I searched for the pressure at which the calculated volume per atom of BeSnTeC (I2_12_12_1) equals 18.503 Å³ within 0.060 Å³. All runs used PBEsol in VASP 6.6.1. I could run the calculations only at the following settings: 0, 1.5, 3 and 4.5 GPa.

I began at 0 GPa, which gave 19.032 Å³.

It is known that pressure lowers the volume per atom. Because the current value was too high, this pointed to 1.5 GPa as the next setting, and the run there gave 18.684 Å³.

The change was in the right direction but too small. A run at 3 GPa gave 18.366 Å³.

This search found no suitable setting. For the neighbouring settings 1.5 GPa and 3 GPa, the results lie on either side of 18.503 Å³, each outside the tolerance. I take 3 GPa, at 18.366 Å³, as the closest, and linear interpolation suggests about 2.4 GPa.